The refractive index of 14 crystals that contain oxygen is not yet known. One with 2.03, within 0.03, is wanted. They are calculated one at a time with r2SCAN in the unnamed code. Earlier calculations provide the minimum direct gap of every candidate. The table shows them.

```
candidate  structure  minimum direct gap (eV)
Hf3TiO8        P-43m                     3.98
ZrO2        I4_1/amd                     4.71
Sr2ZrTiO6      Fm-3m                     2.91
TiSi2O6           C2                     4.86
AlI3O9          P6_3                     4.09
LiTa2AgO6         R3                     2.81
Y2ScAg3O6       C2/m                     2.79
ZrO2        fluorite                     4.29
ZrHfO4         P-4m2                     4.93
ScGaO3            Cm                     3.54
Nb2MoO8         Cmm2                     2.08
YV2GaO8          I-4                     2.28
Na2WO4        spinel                     5.74
Sc2O3           C2/m                     4.50
```

Among crystals that contain oxygen, those with a larger minimum direct gap mostly have a lower refractive index. Earlier results show this. The search uses it.

1. Sc2O3 goes first and gives 2.07.
2. The value is too high. So the next pick is ZrO2 (I4_1/amd), whose minimum direct gap is larger, at 4.71 eV. It gives 2.03.

This crystal is the one sought. No further candidates need checking.